Which biaxial strain in the (001) plane gives WMo (CsCl type) a mean nearest-neighbour distance of 2.750 Å, within 0.001 Å? We address this with PBE+rVV10L calculations in VASP. Calculations are available only at -0.75, 0, +0.75 and +1.5 %.

We start at 0 %. This gives 2.742 Å.

The current result is too low. It is known that stretching a crystal usually moves its atoms apart. This points to +1.5 %, which yields 2.760 Å.

Fitting a straight line to the last two points gives roughly +0.67 %. The nearest setting we can use is +0.75 %. It returns 2.750 Å.

This agrees with the target within the tolerance, and the search ends.